Exercise: which of 12 films with (001) faces has an ionisation energy of 6.516 eV, within 0.100 eV? The ionisation energy is calculated with LDA in VASP 6.6.1, one candidate at a time. Each candidate's mean nearest-neighbour distance is known from earlier calculations and is shown in the table.

| candidate | crystal structure | film | mean nearest-neighbour distance (Å) |
|---|---|---|---|
| MgTi2O5(001) | Cmcm | 4.9 Å | 1.8010 |
| SrS(001) | – | 9 Å, Sr at the surface | 2.9275 |
| MgSe(001) | rock salt | 10.9 Å | 2.6453 |
| Mg4ZnO5(001) | Immm | 14.8 Å | 2.0416 |
| SiO2(001) | P4_32_12 | 5.2 Å | 1.5661 |
| InAuCl2(001) | – | 9 Å, Au at the surface | 2.4172 |
| TiO2(001) | I4_1/amd | 7.1 Å | 1.9131 |
| LiF(001) | rock salt | 13.7 Å | 1.9468 |
| PbS(001) | – | 15 Å, Pb at the surface | 2.8029 |
| Si5Se2O8(001) | – | 9 Å, Se at the surface | 1.6745 |
| MgF2(001) | rutile | 7.5 Å | 1.8932 |
| Sn2Pb3S5(001) | – | 15 Å, Sn at the surface | 2.7477 |

Earlier results for films with (001) faces show that those with a larger mean nearest-neighbour distance mostly have a lower ionisation energy. We use this to choose the next candidate.

1. The search begins with MgSe(001), which gives 5.542 eV.
2. The value is below the target. The next candidate should have a smaller mean nearest-neighbour distance. We take InAuCl2(001), whose mean nearest-neighbour distance is 2.4172 Å. The result is 6.555 eV.

This matches the target of 6.516 eV, so this crystal is the answer.